# The maximum zone-centre phonon frequency without LO shift across crystals that contain copper and the search for a target value

We have 13 crystals that contain copper. We want one with a maximum zone-centre phonon frequency without LO shift of 323.70 cm⁻¹, give or take 7.00 cm⁻¹. Each candidate is calculated in turn with PET-OMat-S in UPET 0.3.1. Earlier calculations give the mean nearest-neighbour distance of each candidate. The table lists these values.

```
candidate,mean nearest-neighbour distance (Å)
AlNiCu (P3m1),2.480
NiCu2Ag (R-3m),2.538
In2CuAg3Sn2 (Pm),2.816
Ni2CuPb (P3m1),2.603
AlCu3Pt (R3m),2.575
MgCuPBr (P4/mmm),2.588
Al2GaCu2 (P3m1),2.483
Co2Cu (P4/mmm),2.378
Al4CuAu (I422),2.638
Cu4HN (P-43m),1.675
TiCu2Ag (Heusler),2.651
CuAgPdSn (Pmmm),2.791
CaCuAs (P6_3/mmc),2.656
```

Earlier results on crystals that contain copper help here. Where the mean nearest-neighbour distance is larger, the maximum zone-centre phonon frequency without LO shift is mostly lower. The next candidate is chosen on this basis. First candidate: Al2GaCu2, with a maximum zone-centre phonon frequency without LO shift of 315.53 cm⁻¹. Too low. The next choice is Co2Cu, whose mean nearest-neighbour distance is smaller, at 2.378 Å. Its result is 327.83 cm⁻¹. This is the crystal we wanted. No further candidates are needed.